### Searching crystals that contain calcium for a given volume per atom

This section searches 13 crystals that contain calcium for a volume per atom of 12.972 Å³, with a tolerance of 0.900 Å³. The calculations use PBE+D3 in VASP and proceed candidate by candidate. For each candidate, the mean atomic mass is known in advance, as listed below.

| candidate | structure | mean atomic mass (u) |
|---|---|---|
| CaSn3 | Cu3Au type | 99 |
| CaLiGaAs2 | P3m1 | 53 |
| CaLa2Cu2O6 | I4/mmm | 49 |
| CaIn2Si2 | P4mm | 65 |
| CaF2 | fluorite | 26 |
| Sr3Ca | Cu3Au type | 76 |
| CaMgAsI | Pmm2 | 67 |
| CaBi3 | Cu3Au type | 167 |
| CaMg4O5 | Immm | 22 |
| CaPb3 | Cu3Au type | 165 |
| CaS | rock salt | 36 |
| CaCdPb | P-62m | 120 |
| Ca4Li2CdHg | R-3m | 61 |

For crystals that contain calcium, previous results link the two properties. A higher mean atomic mass usually comes with a larger volume per atom. This guides the choice.

A first calculation for Ca4Li2CdHg gives a volume per atom of 27.515 Å³. Since the value is too high, the next candidate should have a lower mean atomic mass. For CaMg4O5 (22 u), the result is 10.304 Å³. The straight line through the previous two results points to a mean atomic mass of about 28 u. The nearest candidate left is CaF2, whose mean atomic mass is 26 u. The result is 13.772 Å³. This lies within the tolerance. This crystal is the one that was sought.